# Screening crystals of four elements by minimum direct gap

Using PBE in the unnamed code, we searched among 12 crystals of four elements for one whose minimum direct gap is 3.3 eV, allowing a deviation of 0.1 eV, and calculated the candidates one by one.

Earlier calculations have already given the volume per atom for every candidate, and these values are collected in the following table.

| candidate | structure | volume per atom (Å³) |
|---|---|---|
| MgAg2SiS4 | Pmn2_1 | 22.10 |
| ZnHg2Pb3Te6 | P3m1 | 40.54 |
| MgPb4Te2Se3 | R3m | 30.23 |
| Cs2RbPb3I9 | P-3m1 | 52.16 |
| ZrHfGe2O8 | Pmmm | 11.54 |
| Al2In2AsP3 | Amm2 | 24.12 |
| ZrHfSi2O8 | Pmmm | 10.75 |
| CaHf2SnO6 | Amm2 | 14.43 |
| Sr2HfSnO6 | Fm-3m | 14.05 |
| SrLiSbS3 | P2_1/c | 25.01 |
| Al2Ga3SbAs4 | Imm2 | 24.85 |
| LaSc2GaO6 | R3 | 12.33 |

Earlier results for crystals of four elements show that those with a larger volume per atom mostly have a smaller minimum direct gap, and this was used to guide the choice of candidates.

For Sr2HfSnO6, the first candidate, the minimum direct gap turned out to be 3.8 eV. Since the value lay above the target, the next candidate was CaHf2SnO6, which has a larger volume per atom of 14.43 Å³, and its calculation returned 3.3 eV. That matches the target of 3.3 eV, and the search was complete.